# Search among crystals that contain gallium for a specified effective electron mass

A crystal with an effective electron mass of 0.343 mₑ, within a tolerance of 0.020 mₑ, is sought among 15 crystals that contain gallium. Calculations are performed one crystal at a time, with LDA in VASP 6.6.1.

The table below lists the band gap of the candidates, as determined in earlier calculations.

```
candidate,band gap (eV)
GaInCd3GeO8 (Cm),0.5
GaIn3Se3S (P3m1),0.4
Ga7AsP6 (R3m),1.2
YAlGaN3 (Cm),2.2
GaInCdO4 (R3m),0.7
Ga3InSbP3 (R3m),0.3
Lu2ScGaO6 (P-6m2),2.8
Ba2GaInO4F2 (I4/mmm),1.4
GaBN2 (P-62m),2.1
YGaN2 (I4_1/amd),1.5
GaPO4 (P3_121),4.7
GaInS3 (Cm),0.9
Mg2Sc2AlGaO8 (Pm),3.8
YScAlGaN4 (Pm),1.9
Sc2GaIn2N5 (R3m),1.6
```

In earlier results for crystals that contain gallium, the band gap and the effective electron mass mostly rise together: a larger band gap goes with a larger effective electron mass. This trend is used in selecting the next candidate. Ba2GaInO4F2 was calculated first and yielded 0.267 mₑ. As the last result is too low, YScAlGaN4, with a larger band gap (1.9 eV), was calculated next and gave 0.325 mₑ. With this result inside the tolerance, the search among the crystals was concluded after two runs.